**Ni3PtRu3Ge4 (P3m1): setting the volume per atom by varying the biaxial strain in the (0001) plane**

A volume per atom of 13.55 Å³, within 0.01 Å³, is targeted for Ni3PtRu3Ge4 (P3m1) by varying the biaxial strain in the (0001) plane. All runs were made in VASP with PBEsol. Only a fixed set of settings can be used for the runs, namely -2.25, -1.5, -0.75 and 0 %.

At 0 %, a value of 13.72 Å³ is obtained.

The value so far is too high. Since stretching a crystal usually gives it more volume, the next run uses -0.75 %, which gives 13.63 Å³.

The linear estimate based on the last two points is about -1.42 %. Since -1.5 % is the nearest setting that can be used, it was run next and yields 13.55 Å³.

With this, the tolerance is satisfied and the search was stopped.